Tuning the mean nearest-neighbour distance of BaZrO3 (cubic perovskite) by share of Zr replaced by Hf

Aim: to find the share of Zr replaced by Hf at which the mean nearest-neighbour distance of BaZrO3 (cubic perovskite) reaches 2.2853 Å, within 0.0030 Å. Method: MACE-MPA-0+D3(BJ) calculations in MACE 0.3.16. No setting other than 0, 25, 50 and 75 % can be used in the runs.

Starting at 25 %, the calculation yields 2.2790 Å. Too low. To learn which direction raises it, the next run is at 50 %, which gives 2.2697 Å. On a linear estimate the target lies at about 8 %. Of the settings available, 0 % is nearest. It gives 2.2919 Å. The target of 2.2853 Å falls between the results for 0 % and 25 %, which are neighbouring settings, and no available setting lies between them. Both results miss the tolerance. The better of the two is 25 %, with 2.2790 Å, and a straight-line estimate puts the target at about 13 %.

The table below records every run in the sequence in which it was made.

\begin{tabular}{lr}
\hline
share replaced (\%) & mean nearest-neighbour distance (Å) \\
\hline
25 & 2.2790 \\
50 & 2.2697 \\
0 & 2.2919 \\
\hline
\end{tabular}